The search covers 12 crystals of space group R3m and looks for a minimum optical phonon frequency of 34.71 cm⁻¹ ± 3.00 cm⁻¹. Each candidate gets its own PET-OMat-S+D3(BJ) calculation in UPET.

From earlier calculations, the candidates have the following bulk moduli:

| candidate | bulk modulus (GPa) |
|---|---|
| InSe | 28 |
| Ga3In2N5 | 148 |
| InTe | 24 |
| Ga4In3Sb7 | 43 |
| InS | 29 |
| Zr2BrN2Cl | 51 |
| Al3In2AsP4 | 75 |
| Y2Sc2InN5 | 179 |
| In2AsP | 59 |
| Cd4Te2SeS | 45 |
| YSc4Al2N7 | 205 |
| MgZn4Se4S | 61 |

For crystals of space group R3m, earlier results link a higher bulk modulus to a higher minimum optical phonon frequency in most cases. The search uses this to pick candidates.

For Ga3In2N5, the first candidate, the calculation gives 60.87 cm⁻¹. Since the value is too high, we choose Al3In2AsP4, whose bulk modulus is lower at 75 GPa. Its result is 41.11 cm⁻¹. By a straight line through the last two results, the target lies near a bulk modulus of 51 GPa. Closest among those left is Zr2BrN2Cl with 51 GPa, and it gives 94.77 cm⁻¹. The result for Zr2BrN2Cl moves away from the target, against the rule of thumb, so the bulk modulus does not decide everything. Since the value is too high, we choose InTe, whose bulk modulus is lower at 24 GPa. Its result is 35.56 cm⁻¹. This crystal is the one the search looks for, and the search ends after four runs.